# Finding the right strain along [0001] under uniaxial stress for a chosen density in FeRuBi2O6 (R3)

Calculations with MACE-MPA-0, run in MACE 0.3.16, are used here to find the strain along [0001] under uniaxial stress that brings the density of FeRuBi2O6 (R3) to 8.629 g/cm³ within 0.007 g/cm³. Here the choice is restricted: a run can be set up at -1.6, -0.8, 0, +0.8 and +1.6 %, but nowhere else.

Starting at 0 %, the calculation gives 8.574 g/cm³. It is well established that stretching a crystal usually lowers its density. Given that the current value is too low, -0.8 % is the natural next choice, and it yields 8.609 g/cm³. Drawing a straight line through the last two results points to roughly -1.26 %. The closest setting on offer, -1.6 %, yields 8.645 g/cm³. The search ends without a match. The settings -1.6 % and -0.8 % are neighbours, and the target of 8.629 g/cm³ lies between their results, yet neither comes within the tolerance. The closer of the two is -1.6 %, with 8.645 g/cm³, and a straight line between the two results reaches the target at about -1.24 %.